Tuning the density of MgZnF4 (Cmmm) by varying the biaxial strain in the (001) plane

At which biaxial strain in the (001) plane does the density of MgZnF4 (Cmmm) reach 4.26 g/cm³, within 0.01 g/cm³? Answered by LDA calculations in VASP 6.6.1. The settings are limited to -2.25, -1.5, -0.75 and 0 %.

First run at -1.5 %: 4.34 g/cm³. The result so far is too high, and stretching a crystal usually lowers its density. -0.75 % is therefore next and gives 4.30 g/cm³. The last two points, joined by a straight line, give about 0.00 %. Closest available is 0 %, giving 4.26 g/cm³. The target of 4.26 g/cm³ is met within tolerance, so the search stops here.